Which of 12 crystals of space group P3m1 has a volume per atom of 12.47 Å³, within 0.70 Å³? The volume per atom is calculated with PET-OMat-S in UPET, one candidate at a time.

The candidates and their known mean atomic masses:

| candidate | mean atomic mass (u) |
|---|---|
| SiGe5 | 65.21 |
| Mg4Cd4Te7Se | 94.94 |
| Ga2InN3 | 49.38 |
| Al3Ga3As4P2 | 54.31 |
| Cd5HgSe4S2 | 95.22 |
| Al6Pt3Rh | 85.00 |
| TiTaNbN3 | 60.62 |
| TiTa2Co8Mo | 81.43 |
| Al5BPN5 | 20.56 |
| CoRu6Mo3 | 95.32 |
| MgZn5Se2S4 | 53.12 |
| LaZnAuAs2 | 110.22 |

Earlier results for crystals of space group P3m1 show that those with a higher mean atomic mass mostly have a larger volume per atom. This guides the choice of candidates.

The first candidate is Al6Pt3Rh. Its volume per atom comes out as 16.10 Å³. This is too high, so the next candidate has a lower mean atomic mass: SiGe5, with 65.21 u. It gives 23.23 Å³. The result for SiGe5 moved away from the target, against the rule of thumb. The mean atomic mass alone does not decide the outcome. The search continues. Since the value is above the target, the search moves to a lower mean atomic mass. Al5BPN5, at 20.56 u, yields 10.94 Å³. The result falls short of the target. Next comes Ga2InN3, whose mean atomic mass is higher at 49.38 u. Result: 13.17 Å³. The crystal meets the criterion, so no further candidate is needed. Total: four runs.